Using PBE in VASP, the density of states near the Fermi level of 9 crystals of space group P4/nmm that contain germanium is calculated one at a time until one comes to 0.66 states/eV per atom, within 0.02 states/eV per atom.

From earlier calculations, the volume per atom of each candidate is already known. Here they are:

<table>
<tr><th>candidate</th><th>volume per atom (Å³)</th></tr>
<tr><td>TaNiGe</td><td>15.8</td></tr>
<tr><td>NiWGe</td><td>13.8</td></tr>
<tr><td>NiPdGe</td><td>13.9</td></tr>
<tr><td>TaPtGe</td><td>17.4</td></tr>
<tr><td>MnAlGe</td><td>15.0</td></tr>
<tr><td>TiPdGe</td><td>16.3</td></tr>
<tr><td>TaPdGe</td><td>17.2</td></tr>
<tr><td>CuGeO2</td><td>14.7</td></tr>
<tr><td>HfNiGe</td><td>15.7</td></tr>
</table>

Earlier results for crystals of space group P4/nmm that contain germanium show that those with a larger volume per atom mostly have a higher density of states near the Fermi level, so I used that to guide the choice. Starting with HfNiGe, the result was 0.45 states/eV per atom. Since the result is below the target, I moved to a larger volume per atom and took TaPdGe (17.2 Å³), which gave 0.67 states/eV per atom. That matches the target of 0.66 states/eV per atom within the tolerance, so this is the crystal I was looking for. It took two runs to find it.